Task: find the biaxial strain in the (100) plane at which the strain normal to the plane of GaInS3 (C2/m) reached -1.9 %, within 0.5 %. Calculations were run with PET-OMat-S in UPET. The runs were limited to -2, -1, +1 and +2 %. No other settings were possible.

The series began at -1 %, with a result of 3.3 %.

Result too high. Because a crystal that is stretched in a plane usually gets thinner across it, the search moved to +1 %, which returned -1.9 %.

That met the target within the tolerance. The search was closed after two runs.